The aim is to find, among 14 crystals of space group I-4, one with a maximum zone-centre phonon frequency without LO shift of 505.9 cm⁻¹, within a tolerance of 30.0 cm⁻¹. The calculations use PBEsol in VASP and are done one candidate at a time. Each candidate's mean atomic mass is known in advance and appears in the table below.

| candidate | mean atomic mass (u) |
|---|---|
| Mg2SiGeN4 | 25.7 |
| AlSbO4 | 35.5 |
| LiAl2AgSe4 | 60.6 |
| InAsS4 | 53.0 |
| LiAl2AgS4 | 37.1 |
| LiGeBS4 | 31.2 |
| In2HgTe4 | 134.4 |
| Ca2SiGeN4 | 29.6 |
| AlGa4As5 | 68.0 |
| MgSO4 | 20.1 |
| K2BaGeO4 | 44.0 |
| ZnAg2SiS4 | 54.7 |
| ZnIn2Se4 | 87.3 |
| In5AsP4 | 77.3 |

In earlier results for crystals of space group I-4, the maximum zone-centre phonon frequency without LO shift was mostly lower when the mean atomic mass was higher. The next candidate is chosen with this in mind. First we calculate MgSO4, which gives 1111.4 cm⁻¹. The result lies above the target, so the search moves to a higher mean atomic mass. ZnIn2Se4, at 87.3 u, gives 215.7 cm⁻¹. The last two results, joined by a straight line, suggest a mean atomic mass of about 65.5 u. Among those left, AlGa4As5 (68.0 u) is closest. The result is 345.6 cm⁻¹. From a linear estimate based on the last two results, the target should lie at a mean atomic mass of roughly 44.2 u. We take K2BaGeO4, whose mean atomic mass of 44.0 u is nearest, and get 697.5 cm⁻¹. Drawing a straight line through the last two results, we expect the target near a mean atomic mass of 57.1 u. ZnAg2SiS4, with 54.7 u, is the nearest remaining candidate and gives 486.4 cm⁻¹. This crystal meets the target of 505.9 cm⁻¹, and the search stops after five runs.